Finding the pressure at which SiO2 (P3_221) has a desired lattice parameter c

Calculations with PBE in GPAW were used to locate the pressure at which the lattice parameter c of SiO2 (P3_221) came to 5.282 Å, within 0.020 Å. Only the settings 0, 5, 10 and 20 GPa were available for the calculations.

A first calculation was performed at 0 GPa and yielded 5.518 Å.

It is known that pressure usually shortens the lattice parameters. As the current value was too high, 5 GPa was tried next and yielded 5.363 Å.

The previous step moved toward the target without reaching it. A run further along, at 10 GPa, yielded 5.285 Å.

At 10 GPa, the 5.285 Å obtained met the target. The search required three runs.